## Tuning the mean nearest-neighbour distance of LaSi (Cmcm) by thickness of a film with (100) faces

We looked for the thickness of a film with (100) faces at which LaSi (Cmcm) has a mean nearest-neighbour distance of 2.7772 Å, to within 0.0060 Å, using PBE in VASP. Calculations could be set up at 4.6, 6.9, 9.2 and 11.5 Å and at no other settings.

The first run, at 9.2 Å, gave 2.7575 Å. The value fell short of the target. To find the direction, we added a run at 6.9 Å and obtained 2.7557 Å. The step had gone in the wrong direction, so we tried 11.5 Å on the other side. The result was 2.7779 Å. With that, the target was met and the search was closed.